At which isotropic strain does the band gap of Se (P3_121) reach 1.02 eV, within 0.02 eV? We answered this with calculations using r2SCAN in the unnamed code. The available runs are restricted to -1.55, -1.02, 0, +0.66, +2.86 and +4.95 %, and intermediate settings were not computed.

Starting at 0 %, we obtain 1.33 eV. Since the value is too high and one run cannot tell which way to go, we checked +4.95 % as well and found 1.01 eV. With this the target of 1.02 eV is met within the tolerance, and the search is complete. By interpolation between the runs, 1.02 eV itself corresponds to about +4.795 %.